Lattice parameter c of ScNi (CsCl type) as a function of share of Ni replaced by Pt

For ScNi (CsCl type), the share of Ni replaced by Pt is sought that gives a lattice parameter c of 5.541 Å to within 0.010 Å. Each setting is evaluated with LDA in Quantum ESPRESSO. Because the runs were restricted to 0, 33.3, 66.7 and 100 %, intermediate settings are not considered here.

Starting at 100 %, the calculation returns 5.587 Å. Because the opening run at the extreme end of the range already produced a value above the target, the search could move in one direction only. At 33.3 % the result was 5.448 Å. Drawing a straight line through the two most recent results puts the target near 78 %. The closest setting that can be used, 66.7 %, yields 5.535 Å. The result is close enough to the target value of 5.541 Å, so the search ends after three runs.